Which pressure gives Ga2TeSe (R3m) a density of 5.662 g/cm³? The tolerance is 0.050 g/cm³. Runs with SevenNet-0+D3(BJ) in SevenNet 0.13.0 settle this. Only the settings 0, 2, 4 and 8 GPa are available for runs.

At 0 GPa the result is 5.349 g/cm³.

The result up to now is too low. The relevant fact is that pressure raises the density. This points toward 4 GPa. At 4 GPa the value is 5.863 g/cm³.

A straight line through the two latest points reaches the target at roughly 2.4 GPa. The setting 2 GPa comes closest. The run there gives 5.630 g/cm³.

The result matches the target of 5.662 g/cm³ within the tolerance. The search stops after three runs.